A wanted formation energy among crystals of four elements

Goal: a formation energy of -2.2436 eV/atom, with a tolerance of 0.1000 eV/atom. Candidates: 11 crystals of four elements. Method: MACE-MPA-0 in MACE, one crystal per run.

Below, the mean nearest-neighbour distance of each candidate, taken from earlier calculations.

\begin{tabular}{lrr}
\hline
candidate & structure & mean nearest-neighbour distance (Å) \\
\hline
Cs2Al2As2O7 & Imm2 & 1.9974 \\
Al2SnPbO6 & R32 & 1.9979 \\
AlIn3As2N2 & P3m1 & 2.2806 \\
ZrTiV4Si12 & P2 & 2.4961 \\
LaAl2AsO6 & R32 & 1.9871 \\
CaCoNiAs2 & I-4m2 & 2.5032 \\
Ga8As4P3N & R3m & 2.2938 \\
LaYSc2O6 & P3m1 & 2.2289 \\
SrHf2PbO6 & Amm2 & 2.1747 \\
YSc2Al2N5 & R3m & 2.1806 \\
Sr2TaSnO6 & P4/mmm & 2.1944 \\
\hline
\end{tabular}

The choice rests on earlier results for crystals of four elements. There, the formation energy is mostly higher where the mean nearest-neighbour distance is larger.

Ga8As4P3N comes first, with a formation energy of -0.3045 eV/atom.

Above target, so Al2SnPbO6 is chosen for its smaller mean nearest-neighbour distance of 1.9979 Å. It yields -2.1086 eV/atom.

To bring the value down, the next candidate has a smaller mean nearest-neighbour distance: LaAl2AsO6 (1.9871 Å). It returns -2.6433 eV/atom.

To bring the value up, the next candidate has a larger mean nearest-neighbour distance: Cs2Al2As2O7 (1.9974 Å). It returns -2.2720 eV/atom.

With this result, the crystal sought is identified.